Which of 10 crystals of 5 elements has a formation energy of -0.82 eV/atom, within 0.06 eV/atom? We calculate the formation energy with SevenNet-l3i5 in SevenNet, one candidate at a time. We already know the mean nearest-neighbour distance of each candidate from earlier calculations:

```
candidate       structure  mean nearest-neighbour distance (Å)
BaNaLaTeO6          F-43m                                 2.16
CaTiPbBiO6          F-43m                                 2.18
AlGaIn2S5O             Cm                                 2.30
Al3GaIn2As3P3          Cm                                 2.44
TaNb3In2Ge4Sb2       I4mm                                 2.76
Mg2Zn4CdSnO8           P1                                 2.03
Cr2FeCoMo2B4         P2/m                                 2.08
Na2LiGa3Se3S3        P31m                                 2.61
ZnCu2GeTe2Se2          P1                                 2.48
Y2ScAlInN5           Imm2                                 2.25
```

Earlier results for crystals of 5 elements show that those with a larger mean nearest-neighbour distance mostly have a higher formation energy. We use this to guide the choice. First candidate: BaNaLaTeO6. Its formation energy is -2.17 eV/atom. Too low. The next candidate should have a larger mean nearest-neighbour distance. We choose Na2LiGa3Se3S3, whose mean nearest-neighbour distance is 2.61 Å, and get -0.77 eV/atom. That is close enough to -0.82 eV/atom. This crystal is the one we wanted.